The aim was to find the biaxial strain in the (110) plane for which the density of BaTiO3 (P4mm) equals 5.86 g/cm³ to within 0.02 g/cm³. To this end, PBE calculations were run with GPAW 26.7.0. No runs can be carried out except at -2.4, -1.2, 0, +1.2 and +2.4 %.

At 0 %, a value of 5.77 g/cm³ was obtained in the first run. A value that is too low has been obtained up to this point. Since stretching a crystal usually lowers its density, the setting −2.4 % is selected next, and the result is 5.98 g/cm³. According to a straight line through the last two runs, the target lies at about −1.0 %. The closest setting available, −1.2 %, gave 5.87 g/cm³. This lies within the tolerance, and the search is ended.